This memo tracks a search through 14 crystals that contain tungsten for a formation energy of -0.468 eV/atom, within 0.030 eV/atom. Each candidate is run separately with PBE+D3(BJ) in VASP. From earlier calculations, the candidates have the following values of volume per atom:

| candidate | structure | volume per atom (Å³) |
|---|---|---|
| W3SnS8 | P-6m2 | 18.4 |
| W3MoSe8 | Pm | 20.4 |
| NbWTeS3 | P-6m2 | 19.3 |
| HfWS4 | R3m | 19.0 |
| ZrPdWS6 | Cm | 18.5 |
| TaWTe2S2 | Pm | 22.2 |
| NbWMo2Se8 | P3m1 | 20.1 |
| Nb2W2Se7S | Pm | 20.2 |
| TiNbW2S8 | P3m1 | 17.9 |
| W4TeS7 | Cm | 18.5 |
| VWTe2Se2 | P3m1 | 21.7 |
| W2Mo2Te3Se5 | P3m1 | 21.4 |
| TaWSeS3 | Pm | 18.8 |
| W3MoTe8 | Pm | 24.7 |

Earlier results for crystals that contain tungsten show that a larger volume per atom mostly goes with a higher formation energy. We use that to guide the choice.

Starting with W3SnS8, we get a formation energy of -0.683 eV/atom.

We fell short, so the next pick has a larger volume per atom. That is NbWMo2Se8, with 20.1 Å³, giving -0.682 eV/atom.

Below target, so on to VWTe2Se2, where the volume per atom is larger (21.7 Å³). It gives -0.388 eV/atom.

From the last two runs, a linear estimate suggests a volume per atom near 21.3 Å³. W2Mo2Te3Se5 is closest among the rest at 21.4 Å³, and it comes out at -0.419 eV/atom.

Since the value is too high, we try W3MoSe8, which has a smaller volume per atom of 20.4 Å³. Result: -0.478 eV/atom.

That matches the target of -0.468 eV/atom, and the search ends with this crystal.